From a set of 14 crystals of two elements, a crystal with a density of 3.0 g/cm³, allowing a deviation of 0.2 g/cm³, is to be found. Each candidate is calculated individually in CP2K 2026.2 at the LDA level. For all candidates, the mean atomic mass is available in advance, as listed below.

```
candidate             mean atomic mass (u)
Ag2Sn (antifluorite)                 111.5
CaGe2 (P6/mmm)                        61.8
SiC (Ama2)                            20.0
MnS2 (Fd-3m)                          39.7
Si5Sn3 (Cmm2)                         62.1
YN (rock salt)                        51.5
CuS (P6_3/mmc)                        47.8
SiGe5 (I-4m2)                         65.2
MgSe (zinc blende)                    51.6
FeSe2 (P6_3/mmc)                      71.3
CuS (rock salt)                       47.8
InAs (rock salt)                      94.9
Si7C (R3m)                            26.1
ZrI4 (P2/c)                          119.8
```

Candidates are selected using a trend found in earlier results for crystals of two elements: those with a higher mean atomic mass mostly have a higher density.

The first candidate is MgSe, for which a density of 3.3 g/cm³ is obtained. A lower mean atomic mass is sought in the next candidate because the last result lies above the target. This leads to CuS (P6_3/mmc), with 47.8 u, which gives 5.0 g/cm³. Contrary to expectation, CuS (P6_3/mmc) gives a value further from the target. This indicates that the mean atomic mass is not all that counts, and further candidates are considered. A lower mean atomic mass is sought in the next candidate because the last result lies above the target. This leads to SiC, with 20.0 u, which gives 3.1 g/cm³. This is within the tolerance around the target of 3.0 g/cm³, so this crystal is the one sought. The search is ended after three runs.